Target: a band gap of 2.849 eV within 0.200 eV, among 14 crystals of four elements. Each candidate is calculated in turn with HSE06 in VASP. The crystal structures were relaxed beforehand with r2SCAN.

The table gives the mean atomic mass, already known, for every candidate.

\begin{tabular}{lrr}
\hline
candidate & structure & mean atomic mass (u) \\
\hline
Sr2RuSnO6 & I4/m & 49.1 \\
Sc2Al2InN5 & C2/c & 32.9 \\
MgZn3Se2S2 & C2 & 55.3 \\
Ag2HgSnTe4 & I-42m & 130.7 \\
Zn3HgTe2Se2 & P3m1 & 101.2 \\
Y6ScGaN8 & R-3m & 47.5 \\
Zn3Hg2TeS4 & R3m & 85.3 \\
YCu3Bi2O6 & C2/m & 66.1 \\
KScHf2O6 & Pmm2 & 53.7 \\
TaRuPb2O6 & P4/mmm & 79.2 \\
ZrTiN2O & I4mm & 36.6 \\
LuTa2InO8 & P2 & 65.0 \\
CdCu2PbTe4 & I-42m & 119.6 \\
Cd8TeSe4S3 & P3m1 & 89.9 \\
\hline
\end{tabular}

For crystals of four elements, earlier results link a higher mean atomic mass mostly to a smaller band gap. The search uses this to choose candidates.

1. The first candidate is Cd8TeSe4S3, with a band gap of 1.663 eV.
2. This is too low, so a crystal with a lower mean atomic mass comes next: YCu3Bi2O6, with 66.1 u. It gives 2.824 eV.

This crystal meets the target 2.849 eV within the tolerance and ends the search after two runs.